Using G0W0@PBE in VASP 6.6.1, we search for the biaxial strain in the (0001) plane at which the minimum direct gap of CaMg2As2 (P-3m1) equals 2.342 eV within 0.020 eV. The crystal structures were relaxed beforehand with PBEsol. At present, runs can be done only at -0.75, 0, +0.75 and +1.5 %.

We start at 0 % and obtain 2.465 eV.

This is too high, and one run does not show which way to go, so a second run follows at +0.75 %. It gives 2.349 eV. This is close enough to the target, and the search ends after two runs.